Finding the biaxial strain in the (10-10) plane at which SiO2 (P6_322) has a desired minimum direct gap

The aim was to find the biaxial strain in the (10-10) plane at which SiO2 (P6_322) attained a minimum direct gap of 7.31 eV within 0.01 eV. Calculations were performed with HSE06@PBE in GPAW 26.7.0. Structural relaxation had been performed beforehand with PBE. Only the settings -1.2, 0, +1.2 and +2.4 % were available for the calculations.

The first run, at +1.2 %, gave 7.24 eV. With the value below the target and only one run available, the direction was unknown. A second run at 0 % gave 7.29 eV. The previous step moved toward the target without reaching it. A run further along, at −1.2 %, yielded 7.34 eV. Between −1.2 % and 0 %, two adjacent settings, the result crossed the target of 7.31 eV without either value falling within the tolerance. The nearest result, 7.29 eV, was obtained with 0 %. By linear interpolation, the target corresponded to about −0.5 %.